At which biaxial strain in the (0001) plane does the band gap of CdTe (wurtzite) reach 0.93 eV, within 0.01 eV? To answer this I ran calculations with r2SCAN+rVV10 in VASP. Before these calculations, the structures were relaxed with PBE. Please keep in mind that the runs are restricted to 0, +1, +2 and +3 %.

At 0 %, the first calculation gave 1.07 eV. With the extreme setting of the first run giving too high a result, every remaining candidate lay on a single side of it. Of these, +2 % was tried next, and the calculation returned 0.96 eV.

A linear estimate from the last two runs places the target at about +2.5 %. I ran the nearest available setting, +3 %, and obtained 0.89 eV. I was not able to find a setting that reaches the target. The results for +2 % and +3 %, which are adjacent among the available settings, bracket 0.93 eV without either being within the tolerance. The closest result is that of +2 %, 0.96 eV. On a straight line between the two, the target would be reached at about +2.4 %.

The runs described above are listed below in the order in which they were made.

```
strain (%)  band gap (eV)
0                    1.07
2                    0.96
3                    0.89
```